The task is to find, among 13 crystals of space group I4_1/amd, a crystal with an elastic constant C13 of 85.6 GPa, within 4.0 GPa. We calculate the elastic constant C13 for one candidate after another, with PBEsol in VASP 6.6.1. For reference, we list the mean nearest-neighbour distance of each candidate. These values come from earlier calculations.

\begin{tabular}{lr}
\hline
candidate & mean nearest-neighbour distance (Å) \\
\hline
Ge2Sn & 2.5480 \\
InPO4 & 1.6623 \\
SrSi2 & 2.6012 \\
LuTaO4 & 1.9055 \\
ZrSiS4 & 2.2073 \\
BSbO4 & 1.5790 \\
Ge2C & 2.0435 \\
AuF & 2.0666 \\
YInN2 & 2.3023 \\
SiGe2 & 2.4024 \\
AuBr & 2.4074 \\
LiInS2 & 2.5625 \\
ScSbO4 & 1.9261 \\
\hline
\end{tabular}

Among crystals of space group I4_1/amd, a larger mean nearest-neighbour distance has mostly gone together with a lower elastic constant C13 in earlier results. This helps us decide which candidate to try next.

Our starting candidate is Ge2Sn. Its elastic constant C13 turns out to be 40.0 GPa. Since the value is too low, the next candidate should have a smaller mean nearest-neighbour distance. We take ZrSiS4, with 2.2073 Å, which gives 60.8 GPa. From a linear estimate based on the last two runs, the target should lie at a mean nearest-neighbour distance near 1.8011 Å. The closest candidate left is LuTaO4, with 1.9055 Å. Its result is 92.0 GPa. The last two results give a linear estimate. The target should lie at a mean nearest-neighbour distance of about 1.9674 Å. Among those left, ScSbO4 is closest at 1.9261 Å. It yields 109.1 GPa. The calculation for ScSbO4 moved away from the target. This shows that the mean nearest-neighbour distance is not the only thing that counts, and we continue. We are above the target, and a crystal with a larger mean nearest-neighbour distance comes next: AuF, at 2.0666 Å. Its result is 23.9 GPa. A linear estimate gives a mean nearest-neighbour distance of about 1.9649 Å. Among the remaining candidates, Ge2C comes closest at 2.0435 Å. It gives 85.0 GPa. This is close enough to the target, so we have found the crystal in question.